Aim: the pressure that brings the transverse speed of sound of C (diamond) to 11.574 km/s, within 0.005 km/s. Method: PET-OMAD-S in UPET. The set of settings I can compute is fixed to 0, 4, 8 and 12 GPa, and no other setting can be checked.

Run 1 is at 0 GPa. It gives 11.514 km/s. The first run, at the extreme end of the available settings, gave a result that was too low, so only the settings on one side of it remain. I continue with 4 GPa, which gives 11.543 km/s. From a straight line through the last two results, I expect the target near 8.3 GPa. At 8 GPa, the nearest setting I can use, the result is 11.575 km/s. This is close enough to 11.574 km/s, so no further run is needed.

The table below lists all runs described above, in the order in which I made them.

| pressure (GPa) | transverse speed of sound (km/s) |
|---|---|
| 0 | 11.514 |
| 4 | 11.543 |
| 8 | 11.575 |